**Zn3Se2S (Cmc2_1): matching a target minimum direct gap through the biaxial strain in the (100) plane**

In this example we wanted to know at which biaxial strain in the (100) plane the minimum direct gap of Zn3Se2S (Cmc2_1) reached 1.69 eV, within 0.01 eV. We answered this with PBE calculations in CP2K 2026.2. The structures used here came from an earlier relaxation with r2SCAN. We could only run calculations at -4.5, -3, -1.5 and 0 %, so we limited the search to these settings.

At -1.5 %, the first calculation gave 1.62 eV. The value was below the target, but a single run did not show the direction to move in. We tried 0 % next and got 1.58 eV. The last two runs defined a straight line, which met the target at about -4.1 %. We chose -4.5 % as the nearest setting, and it gave 1.69 eV. That result fell within the tolerance of the target, and we ended the search after three runs.

The runs described so far are gathered in the following table, in the order in which they were done.

| strain (%) | minimum direct gap (eV) |
|---|---|
| -1.5 | 1.62 |
| 0 | 1.58 |
| -4.5 | 1.69 |